**Search for the thickness of a film with (001) faces that yields a target ionisation energy in In2MoO6 (P4_2/mnm)**

This search addresses the thickness of a film with (001) faces at which In2MoO6 (P4_2/mnm) attains an ionisation energy of 5.352 eV (tolerance 0.020 eV), using the unnamed code at the r2SCAN level. No settings other than 4.8, 9.6, 14.4 and 19.3 Å were available for the calculations.

The first run, at 9.6 Å, gives 5.062 eV. Since the value is too low and its dependence on the setting is not yet known, a run at 14.4 Å is added, giving 4.893 eV. As the value moved away from the target, the search is turned around, and the next run at 4.8 Å yields 5.357 eV. The tolerance is therefore satisfied, and the search was completed after three runs.